**Finding the biaxial strain in its plane that gives WMoTe4 (single layer) the wanted band gap**

To find at which biaxial strain in its plane the band gap of WMoTe4 (single layer) comes to 1.49 eV, within 0.02 eV, we ran calculations with GLLB-SC in GPAW 26.7.0. Before these calculations, the structures were relaxed with PBE. Runs are possible at -2.4, -1.2, 0, +1.2 and +2.4 % and at no other setting.

The search begins at +1.2 %. The result is 1.35 eV. The result is too low. To see which way to move, a second run is made at 0 %, giving 1.49 eV. This meets the tolerance, and no further runs are needed.